At what share of S replaced by Se does the maximum zone-centre vibration frequency of YS (rock salt) come to 247 cm⁻¹, give or take 4 cm⁻¹? This search answers the question with PBEsol calculations run in Quantum ESPRESSO. Runs are available at 0, 25, 50, 75 and 100 % and at no other settings.

The search opens with a run at 100 %, which gives 214 cm⁻¹. With the starting setting at the edge of what is available and its result below the target, the search can only proceed in one direction. It moves to 75 %, where the calculation returns 244 cm⁻¹. The result is close enough to the target of 247 cm⁻¹, and no further runs are needed.